The aim here is to find the biaxial strain in the (111) plane for which BeO (zinc blende) has a minimum direct gap of 9.69 eV, to within 0.03 eV. Calculations were carried out with VASP 6.6.1 at the G0W0@PBE level. All calculations used structures that had been relaxed beforehand with PBE. Runs are available at -1.6, -0.8, 0, +0.8 and +1.6 % and at no other settings.

At 0 %, the calculated value is 10.09 eV.

Since the first value is above the target and its dependence on the setting is not yet known, a second run at +1.6 % was made. The result is 9.69 eV.

This meets the target within the tolerance, and the search is therefore complete.